Pressure needed for a given lattice parameter a in BN (P-6m2)

Calculations with r2SCAN+rVV10, run in VASP 6.6.1, were used to find the pressure that brings the lattice parameter a of BN (P-6m2) to 2.498 Å, allowing a deviation of 0.001 Å. For this question the available runs cover 0, 2, 4 and 8 GPa only.

At 8 GPa, the starting point, the calculation yields 2.487 Å. The value so far is too low, and since pressure usually shortens the lattice parameters, the next setting to try is 4 GPa, which gives 2.494 Å. Taking a straight line through the previous two runs, the target falls at about 1.7 GPa, and the closest setting that can be used, 2 GPa, produces 2.498 Å. With this the result falls inside the tolerance, so no further runs are needed.